Among 12 crystals that contain nitrogen, one is sought whose density of states near the Fermi level equals 0.216 states/eV per atom to within 0.020 states/eV per atom. Candidates are calculated one by one with r2SCAN+rVV10 in VASP. Earlier calculations give the volume per atom for every candidate. The values are as follows.

| candidate | volume per atom (Å³) |
|---|---|
| CrMoN2 (Pmm2) | 9.060 |
| AlB3P2N2 (P3m1) | 11.536 |
| Cu2NF (P-4m2) | 11.449 |
| Ga4SbN3 (P3m1) | 15.246 |
| CrRuCN (P6_3mc) | 9.111 |
| Al2B2SbN3 (P-6m2) | 14.117 |
| TaNbN2 (Pmmn) | 10.671 |
| GaBPN (P3m1) | 13.187 |
| Ge3N2 (R3m) | 13.623 |
| HfSiN2 (P4/mmm) | 10.998 |
| TcN (NiAs type) | 9.559 |
| Ta2W3CN4 (P3m1) | 10.448 |

In earlier results for crystals that contain nitrogen, the volume per atom and the density of states near the Fermi level mostly move in opposite directions: a larger volume per atom comes with a lower density of states near the Fermi level. The search uses this.

Cu2NF is calculated first and gives a density of states near the Fermi level of 0.312 states/eV per atom. A value above the target calls for a larger volume per atom. The choice is GaBPN, whose volume per atom is 13.187 Å³, and its result is 0.143 states/eV per atom. A value below the target calls for a smaller volume per atom. The choice is AlB3P2N2, whose volume per atom is 11.536 Å³, and its result is 0.218 states/eV per atom. This crystal is the one sought, and the search ends.